Determination of the biaxial strain in the (001) plane that sets the density of Si9Ge5 (C2)

This section determines the biaxial strain in the (001) plane for which Si9Ge5 (C2) has a density of 3.45 g/cm³, with a tolerance of 0.01 g/cm³. The calculations were done with MACE at the MACE-MPA-0 level. Calculations are available only at the following settings: -0.8, 0, +0.8 and +1.6 %.

The first run, at 0 %, gives 3.42 g/cm³.

Stretching a crystal usually lowers its density, and the value so far is too low. The next run accordingly uses −0.8 % and yields 3.46 g/cm³. This is within the tolerance, and the search ends.